The aim is to find which of 13 crystals of space group P-6m2 has a longitudinal speed of sound of 2.17 km/s, to within 0.10 km/s. The longitudinal speed of sound is calculated for one candidate at a time with PET-OMat-S in UPET. For each candidate, the mean atomic mass is available in advance, as follows.

| candidate | mean atomic mass (u) |
|---|---|
| Y2NiSi3 | 53.5 |
| Sc2TlBi3 | 153.5 |
| MgVAsP | 45.3 |
| SiC | 20.0 |
| NdFeAgSi3 | 65.4 |
| Mg2TeSe | 63.8 |
| Hf7V | 162.5 |
| Cr4GaTlC2 | 63.3 |
| NdFeCuSi3 | 58.0 |
| TaCrN2 | 65.2 |
| Li6SeC | 16.6 |
| CoNi4Pd5 | 82.6 |
| CdNi4Ge | 70.0 |

Earlier results for crystals of space group P-6m2 show that those with a higher mean atomic mass mostly have a lower longitudinal speed of sound, and this guides the choice of candidates.

The first candidate is NdFeCuSi3, whose longitudinal speed of sound comes out at 5.76 km/s. The result lies above the target. The next choice, Sc2TlBi3, has a higher mean atomic mass of 153.5 u and gives 2.19 km/s. This is the crystal that was sought, and the search ends here.